Screening of crystals that contain selenium for a target transverse speed of sound

Calculations with r2SCAN in VASP are made, candidate by candidate, to find which of 10 crystals that contain selenium reaches a transverse speed of sound of 2.099 km/s within 0.030 km/s.

Values of mean atomic mass, already known, are tabulated for the candidates below.

```
candidate	mean atomic mass (u)
Cd3SeS2 (Imm2)	80
Mg2HgSeS2 (P3m1)	65
Cd5HgSe6 (P31m)	103
SiSe2 (I-42d)	62
Hg3SeS2 (Imm2)	124
PbSe (rock salt)	143
Mg2TeSe (R3m)	64
HgAl2Se4 (spinel)	81
Pt4Se3S (Pm-3m)	131
HgCdSe2 (P-4m2)	118
```

For crystals that contain selenium, earlier results indicate that the transverse speed of sound is mostly lower where the mean atomic mass is higher. Candidates are chosen accordingly.

For Mg2HgSeS2, the first candidate, a transverse speed of sound of 2.006 km/s is obtained. With the result too low, SiSe2 is calculated next, as its mean atomic mass of 62 u is lower. The value obtained is 2.112 km/s. The target of 2.099 km/s is met, so this is the crystal that was looked for.